Target: a volume per atom of 19.77 Å³ for Si (P6_3/mmc), within 0.04 Å³. Setting: biaxial strain in the (11-20) plane. Method: Stillinger-Weber in LAMMPS. Runs can be done only at -3.6, -2.4, -1.2 and 0 %, and at no other settings.

At 0 %, the first result is 20.02 Å³.

The value so far is too high. Since stretching a crystal usually gives it more volume, the next run uses -1.2 %, which gives 19.74 Å³.

Close enough to 19.77 Å³, so no further runs are needed.

By interpolation, the setting for exactly 19.77 Å³ would be about -1.07 %.